At which pressure does the lattice parameter c of Mg7ZnO8 (P2/m) reach 9.987 Å within 0.007 Å? Determined by calculations with SevenNet-0 in SevenNet. The available settings are limited to 0, 1.5, 3 and 4.5 GPa.

Run 1 at 0 GPa: 10.003 Å.

The result is too high, and pressure usually shortens the lattice parameters. The search therefore continues with 3 GPa, giving 9.934 Å.

Since the target falls between the runs at 0 GPa and 3 GPa, 1.5 GPa is next. It gives 9.968 Å.

No setting meets the target of 9.987 Å. The neighbouring settings 0 GPa and 1.5 GPa bracket it, but neither is within tolerance. Closest is 0 GPa with 10.003 Å. A linear interpolation reaches the target at about 0.7 GPa.